Among 10 crystals that contain indium, the one with a minimum direct gap of 0.926 eV, within 0.050 eV, is sought. The minimum direct gap is calculated for one candidate at a time, with optB88-vdW in CP2K 2026.2.

Values of formation energy from earlier calculations are available for all candidates. They are shown here.

```
candidate  structure  formation energy (eV/atom)
KInBrCl         Amm2                       -1.57
GaInSe2       P6_3mc                       -0.54
GaInSeS          R3m                       -0.61
GaInAg2S4        I-4                       -0.60
ScInAsCl         R3m                       -1.04
YSc2InN4        Pmmm                       -1.53
KInSe2         P-4m2                       -0.81
AlInB2N4        P3m1                       -0.56
LiInSe2        P-4m2                       -0.90
GaInS2         P-3m1                       -0.70
```

For crystals that contain indium, earlier results indicate that a higher formation energy mostly goes with a smaller minimum direct gap. The candidates are chosen with this in mind. The first choice is GaInSe2, with a result of 0.155 eV. This is too low. So a crystal with a lower formation energy is taken next: ScInAsCl, with -1.04 eV/atom. It gives 1.590 eV. A straight line through the last two results puts the target at a formation energy of about -0.81 eV/atom. Of the crystals left, KInSe2 comes nearest, with -0.81 eV/atom. It gives 0.713 eV. The target is placed at a formation energy of about -0.87 eV/atom by a straight line. The nearest candidate left is LiInSe2, with -0.90 eV/atom. It gives 1.050 eV. Among the untried candidates, none has a formation energy between -0.90 eV/atom and -0.81 eV/atom. This interval is where the wanted crystal is expected, given the results so far and the search rule. The search is therefore ended without a hit. The closest value was 1.050 eV, for LiInSe2.